Which of 14 point defects in crystals that contain selenium has a change in volume per atom of 3.73 %, within 0.10 %? The change in volume per atom is calculated with PBE+D3(BJ) in VASP 6.6.1, one candidate at a time.

The distance to the site's neighbours of the candidates, from earlier calculations, is as follows.

```
candidate	crystal structure	defect	mean distance to neighbours (Å)
W4TeSe7	P3m1	I-doped, cell of 36 atoms	2.76
W4Se5S3	P3m1	Br-doped, cell of 36 atoms	2.63
BiSbTe2Se	Pm	25% I	3.45
TaWSe2S2	P3m1	12.5% Sb	2.95
ZnSnSe2	R3m	Br-doped, cell of 28 atoms	2.93
WMo3TeSe7	Cm	As-doped, cell of 24 atoms	2.53
WMoSe2S2	Pm	25% N	2.00
Al4TeSe2S	P3m1	Cl-doped, cell of 32 atoms	2.62
NbW3Se4S4	P3m1	25% P	2.45
HfSe2	CdI2 type	Sn-doped, cell of 27 atoms	2.73
GaIn3Se3S	P3m1	Hg-doped, −1.6% biaxial strain in the (0001) plane, cell of 32 atoms	2.69
InSe	P-6m2	Pb-doped, cell of 32 atoms	2.86
ZrHf2Se6	P-3m1	Sc-doped, cell of 36 atoms	2.68
Zr2SeS3	P3m1	16.7% As	2.75
```

Among point defects in crystals that contain selenium, a larger distance to the site's neighbours mostly goes with a larger change in volume per atom, according to earlier results. We use this to choose the next candidate. For the first candidate, Br-doped ZnSnSe2, the calculation gives 1.08 %. To bring the value up, we pick a crystal whose distance to the site's neighbours is larger: BiSbTe2Se with 25% I, at 3.45 Å. The result is 3.68 %. This is the crystal we were looking for, so the search ends here.